It is to be determined at which strain along [0001] under uniaxial stress the minimum direct gap of AlIn3AsP3 (P3m1) reaches 1.132 eV, within 0.010 eV. This is answered by calculations with r2SCAN in VASP 6.6.1. No setting other than -0.75, 0, +0.75 and +1.5 % can be used in a run.

At +1.5 %, a value of 0.909 eV is obtained in the first run. Because the first run was placed at the end of the available range and its value was too low, the search is restricted to the settings on one side. The next run uses 0 %, and 1.068 eV is obtained.

The last two runs are joined by a straight line, which meets the target at roughly −0.60 %. A run at −0.75 %, the nearest available setting, yields 1.136 eV. The search therefore ends, the target of 1.132 eV having been reached within the tolerance after three runs.